Volume per atom of GaInO3 (C2/m) as a function of biaxial strain in the (001) plane

The aim is to find the biaxial strain in the (001) plane at which the volume per atom of GaInO3 (C2/m) reaches 13.13 Å³, within 0.02 Å³. This is determined with PET-OMat-S calculations in UPET 0.3.1. Runs are available at -0.8, 0, +0.8 and +1.6 % and at no intermediate or further settings.

A first run at 0 % results in 12.86 Å³. So far the result is too low. From physics, stretching a crystal usually gives it more volume. Accordingly, +0.8 % was run next, and it gave 13.00 Å³. A linear estimate from the last two results gives about +1.54 %. The closest setting that can be used is +1.6 %, and it gives 13.14 Å³. This is sufficiently close to the target of 13.13 Å³, so the search ends after three runs.

The following table gives every run described above, in the order performed.

| strain (%) | volume per atom (Å³) |
|---|---|
| 0 | 12.86 |
| 0.8 | 13.00 |
| 1.6 | 13.14 |